**MoSi2 (I4/mmm): search over pressure for a target product of resistivity and mean free path**

Target for MoSi2 (I4/mmm): a product of resistivity and mean free path of 47.1 ×10⁻¹⁶ Ω m², within 0.2 ×10⁻¹⁶ Ω m². I change the pressure and calculate each setting with PBEsol in VASP. For this, I am restricted to runs at 0, 3, 6 and 12 GPa.

Starting at 0 GPa, I get 51.9 ×10⁻¹⁶ Ω m².

My starting point was already at the end of the range, and the result there was too high. That leaves only one direction to go, so the next run was 6 GPa, which gave 49.3 ×10⁻¹⁶ Ω m².

Drawing a straight line through the last two points puts the target near 11.1 GPa. At 12 GPa, the nearest available, the result is 47.1 ×10⁻¹⁶ Ω m².

Good enough: the result is within tolerance, and I made three runs in total.